Calculations with r2SCAN in VASP were used to find the pressure that brings the change in volume per atom of HfTaMoC3 (P-3m1) to −5.5 % within 0.2 %. The computed settings are restricted to 5, 10, 15 and 20 GPa.

The first run, at 10 GPa, gives −3.0 %. The value is too high. To determine the direction of change, a second run at 15 GPa was made, which gives −4.3 %. A linear estimate based on the last two runs gives about 19.6 GPa. Of the available settings, 20 GPa is closest. It yields −5.6 %. The result agrees with the target of −5.5 % within the tolerance, so no further runs were made.